At which biaxial strain in the (100) plane does the effective hole mass of KAg2PS4 (I-42m) reach 0.673 mₑ, within 0.005 mₑ? This was determined by GLLB-SC calculations in GPAW. Before these calculations, all structures were relaxed with PBEsol. Only the following settings can be computed: 0, +1, +2 and +3 %.

The first run, at 0 %, gives 0.608 mₑ. With the first run at the outermost setting and its value too low, only settings on the opposite side are left to consider. The next run, at +2 %, gives 0.676 mₑ.

This result is close enough to the target, within the stated tolerance, and the search ends at this point. An interpolation between the runs places the exact target of 0.673 mₑ near +1.91 %.